The task is to find the share of S replaced by Se that gives LuS (rock salt) a volume per atom of 21.05 Å³ within 0.20 Å³. Each run is a PET-OMAD-S calculation in UPET 0.3.1. Calculations can only be done at 0, 25, 50, 75 and 100 %.

Starting at 25 %, the result is 19.72 Å³. Too low, and one result says nothing about the direction. The next run, at 50 %, gives 20.47 Å³. Drawing a straight line through the last two results gives roughly 69 %. The next run is at 75 %, the nearest available setting, and gives 21.00 Å³. The value is acceptably close to 21.05 Å³, so no further runs are needed.